The question is which biaxial strain in the (0001) plane gives Cd2SeS (R-3m) an in-plane stress of 1.76 GPa, to within 0.20 GPa. I answered it with PBE calculations in Quantum ESPRESSO 7.5. Runs are only available at -1.6, -0.8, +0.8 and +1.6 %.

The first run, at -0.8 %, gives -0.88 GPa. Since more stretching needs more tensile stress and the value so far is too low, +0.8 % is the next setting to try. It gives 0.87 GPa.

Drawing a straight line through the last two results gives about +1.61 %. At +1.6 %, the closest setting, the result is 1.65 GPa. Close enough to 1.76 GPa, so that ends the search after three runs.

Full list of runs, in the order in which they were done:

```
strain (%)  in-plane stress (GPa)
-0.8                        -0.88
0.8                          0.87
1.6                          1.65
```